Using WC in GPAW, we calculate the effective hole mass of 14 crystals that contain aluminium one after the other until one reaches 0.332 mₑ within 0.010 mₑ. A relaxation with r2SCAN precedes these calculations and fixes the crystal structures.

For each candidate, the minimum direct gap is already known from previous calculations. The table collects these values.

| candidate | structure | minimum direct gap (eV) |
|---|---|---|
| Al6GaP7 | Cm | 1.78 |
| Al4As3P | Pmm2 | 1.30 |
| Al3GaSb2As2 | Pm | 0.30 |
| AlGaAg2S4 | I-42m | 0.97 |
| AlInP2 | P-4m2 | 1.31 |
| Al2Ga6AsP7 | P3m1 | 1.27 |
| Al2GaSb2As | Imm2 | 0.49 |
| Al3SbAs2 | Cm | 1.00 |
| AlGaAg2Te4 | I-4 | 0.61 |
| AlGaAg2S4 | I-4 | 1.40 |
| Al2SbAs | Pmn2_1 | 0.84 |
| AlB2SbP2 | P3m1 | 0.66 |
| AlGaAg2Se4 | I-4 | 0.67 |
| Sc5AlN6 | R32 | 1.61 |

Within crystals that contain aluminium, a crystal with a larger minimum direct gap mostly also has a larger effective hole mass, according to earlier results. The choice of the next candidate rests on this. The first candidate is AlGaAg2S4 (I-42m), and its effective hole mass comes out as 0.416 mₑ. Since the result exceeds the target, the next candidate has a smaller minimum direct gap. We take AlB2SbP2 (0.66 eV) and find 0.284 mₑ. A linear estimate from the last two results places the target near a minimum direct gap of 0.77 eV. We take Al2SbAs, the closest of those left at 0.84 eV, and obtain 0.334 mₑ. With this crystal the search reaches its goal. It takes three runs in all.